We look for the share of Rb replaced by K that brings the lattice parameter a of RbTiPBr2 (P-6m2) to 4.1759 Å. A deviation of 0.0006 Å is allowed. The method is PBEsol, in VASP 6.6.1. The choice of setting is limited to 0, 33.3, 66.7 and 100 %.

The first run is at 0 %. It gives 4.1771 Å. Run one used an end setting and came out too high. That leaves settings on one side only. Next is 66.7 %, which gives 4.1714 Å.

One result at 0 % and one at 66.7 % lie on either side of the target. So we run at 33.3 %. The result is 4.1755 Å. This is within the tolerance of the target value. We stop here after three runs. Interpolation between the runs puts exactly 4.1759 Å at about 25.0 %.